# Selecting one of the crystals of two elements by elastic constant C12

I looked among 12 crystals of two elements for an elastic constant C12 of 174.9 GPa, within 6.0 GPa. The elastic constant C12 was calculated for one candidate after another, with PET-MAD-S 1.6 in UPET 0.3.1. The following table shows, for every candidate, the volume per atom known from earlier calculations.

| candidate | volume per atom (Å³) |
|---|---|
| Na2O (Pn-3m) | 20.50 |
| Ga2Pd (I4/mcm) | 16.14 |
| SiC (zinc blende) | 10.35 |
| Ga2O3 (R-3c) | 9.66 |
| Ge7Sn (P3m1) | 24.57 |
| Ta2C (P-31m) | 13.71 |
| AuPt (R-3m) | 16.32 |
| InI (CsCl type) | 37.73 |
| NbO2 (rutile) | 11.79 |
| AlNi (CsCl type) | 11.73 |
| Cs2Te (P6_3/mmc) | 47.41 |
| GaAs (wurtzite) | 22.84 |

For crystals of two elements, earlier results indicate that a larger volume per atom mostly goes with a smaller value of elastic constant C12, and I chose the candidates with this in mind. The first candidate is AuPt, and its elastic constant C12 comes out as 158.2 GPa. Since the result is too low, the next candidate has a smaller volume per atom. I chose Ta2C (13.71 Å³), which gives 176.9 GPa. This crystal is the one I was looking for.